A crystal with the wanted density among crystals of two elements

This entry follows a search through 13 crystals of two elements for a density of 12.3 g/cm³, within 0.4 g/cm³. Each candidate is calculated in turn with PBE, using the unnamed plane-wave code.

The table below gives the known mean atomic mass of each candidate.

| candidate | mean atomic mass (u) |
|---|---|
| Sb2As (antifluorite) | 106.15 |
| BaBr (Pmmm) | 108.62 |
| Cd4S (P6/mmm) | 96.34 |
| Hf3O (Cu3Au type) | 137.87 |
| YNb (zinc blende) | 90.91 |
| BeH2 (P4/mmm) | 3.68 |
| Ag2Au (cubic Laves) | 137.57 |
| Ga3P2 (R-3c) | 54.22 |
| Bi4Te (R32) | 192.70 |
| Hf5S3 (Pm-3m) | 123.58 |
| NaH6 (Pm-3m) | 4.15 |
| OsO3 (Im-3m) | 59.56 |
| Ga2P3 (P-3m1) | 46.47 |

The choice is guided by earlier results for crystals of two elements, where the density is mostly higher when the mean atomic mass is higher.

The first candidate is NaH6, with a density of 1.0 g/cm³. Too low. We move to a higher mean atomic mass and try Hf3O (137.87 u), which gives 12.2 g/cm³. That matches the target of 12.3 g/cm³, so the search ends here.